The task was to find, among 13 crystals that contain tantalum, one whose shear modulus was 50 GPa within 5 GPa. Candidates were calculated one at a time with PET-OMat-S in UPET.

From earlier calculations, the candidates had the following values of formation energy:

```
candidate          formation energy (eV/atom)
Ti2TaW5 (I4/mmm)                       -0.019
Ta2Ag (I4/mcm)                          0.482
TaCr2WP4 (Amm2)                        -0.523
Ta6AlSiC4 (P-6m2)                      -0.592
TiTa2VB4 (P2/m)                        -0.531
TaPt5 (C2/m)                           -0.548
TaNb2P3 (Cm)                           -0.964
TaNb (P4/nmm)                           0.000
Ta3As5 (Pmmm)                          -0.054
ScTaB2 (Pmn2_1)                        -0.647
TaVC (P3m1)                            -0.522
Ta8Nb2C5 (C2/m)                        -0.611
Hf2Ta3C5 (R-3m)                        -0.810
```

For crystals that contain tantalum, a higher formation energy had mostly come with a lower shear modulus in earlier results, so the search followed that trend. The search began with TaCr2WP4, at 112 GPa. Too high: the next choice was Ta3As5, whose formation energy was higher at -0.054 eV/atom. The result was 52 GPa. With this result the crystal was identified, and the search was complete.